Goal: find one of 9 crystals of space group I-42m with a minimum optical phonon frequency of 48.7 cm⁻¹, within 2.0 cm⁻¹. Candidates are calculated one by one with PET-OMAD-S in UPET 0.3.1. Below is the bulk modulus for each candidate. These values come from earlier calculations.

| candidate | bulk modulus (GPa) |
|---|---|
| AlIn3As4 | 56.3 |
| Cu2HgPbTe4 | 46.8 |
| Al4As3P | 70.9 |
| In4AsP3 | 61.9 |
| Ga4SbPN2 | 98.3 |
| Cu2HgBr4 | 17.2 |
| Al4SbAs3 | 62.1 |
| NaMg2AlTe4 | 30.6 |
| ZnCu2GeTe4 | 54.0 |

The search relies on a rule for crystals of space group I-42m. From earlier results, those with a higher bulk modulus mostly show a higher minimum optical phonon frequency. The search begins with Cu2HgPbTe4, which gives 34.2 cm⁻¹. Too low. We pick a candidate with a higher bulk modulus, In4AsP3 (61.9 GPa). The result is 62.4 cm⁻¹. Linear estimate: a bulk modulus of about 54.6 GPa. Nearest remaining candidate: ZnCu2GeTe4 (54.0 GPa). Result: 51.0 cm⁻¹. The search ends without a match. Based on the results so far and the search rule, the wanted crystal should have a bulk modulus between 46.8 GPa and 54.0 GPa. No untried candidate has a bulk modulus in that range. The closest result was for ZnCu2GeTe4, with 51.0 cm⁻¹.